Sought: a crystal among 10 crystals of the CsCl type that contain molybdenum whose density is 9.8 g/cm³, within 0.3 g/cm³. The density is obtained with PBEsol in the unnamed plane-wave code, for one candidate at a time. For all candidates, the mean atomic mass is known beforehand. The values are listed below.

| candidate | mean atomic mass (u) |
|---|---|
| WMo | 140 |
| NbMo | 94 |
| TiMo | 72 |
| ZrMo | 94 |
| NiMo | 77 |
| HfMo | 137 |
| AgMo | 102 |
| VMo | 73 |
| TaMo | 138 |
| MgMo | 60 |

A trend known from earlier results for crystals of the CsCl type that contain molybdenum was used: a higher mean atomic mass mostly goes with a higher density.

1. The calculation for the first candidate, VMo, yields 8.7 g/cm³.
2. A crystal with a higher mean atomic mass is required, as the last value is too low. NiMo, whose mean atomic mass is 77 u, yields 9.9 g/cm³.

The target 9.8 g/cm³ is thereby met, so this crystal was taken as the one looked for.